For Zn3CdS4 (P3m1), the strain along [0001] under uniaxial stress is varied until the minimum direct gap equals 1.45 eV within 0.01 eV. Each run uses PBE in GPAW. Only the settings 0, +0.8, +1.6 and +2.4 % are accessible to the calculations.

Run 1 is made at +2.4 %. Result: 1.34 eV.
Because the starting setting lies at the edge of the range and its result is too low, the remaining settings all lie on one side. Of these, +1.6 % is run next and yields 1.40 eV.
The last two runs define a straight line that meets the target at about +0.93 %. At +0.8 %, the nearest setting available, the result is 1.45 eV.
This is within the tolerance of the target, and the search stops after three runs.